Candidates with a given mean nearest-neighbour distance from crystals of space group P4/mmm

This section looks for a crystal among 12 crystals of space group P4/mmm whose mean nearest-neighbour distance is 2.43 Å, within 0.03 Å. Candidates are calculated one after another with PET-OMat-S in UPET. Below, each candidate is shown with its mean atomic mass, which is available in advance.

| candidate | mean atomic mass (u) |
|---|---|
| WTeO2 | 85.86 |
| TiNiSi2 | 40.68 |
| Ba2NbInO6 | 57.84 |
| ScAgF4 | 38.14 |
| Zn2NiPd | 73.97 |
| VCo4Ni5 | 58.01 |
| CdAg | 110.14 |
| Fe4Co5Ni | 57.67 |
| TiNbCN | 41.70 |
| KLaZr2Se6 | 83.43 |
| GePb3Se4 | 126.26 |
| WMoGe4 | 95.05 |

Within crystals of space group P4/mmm, earlier results point to a larger mean nearest-neighbour distance for those with a higher mean atomic mass, in most cases. This serves as a guide in the search. First in line is ScAgF4, with a mean nearest-neighbour distance of 2.19 Å. With the result too low, VCo4Ni5 follows, having a higher mean atomic mass of 58.01 u. It gives 2.45 Å. This crystal is the one that was looked for, found after two runs.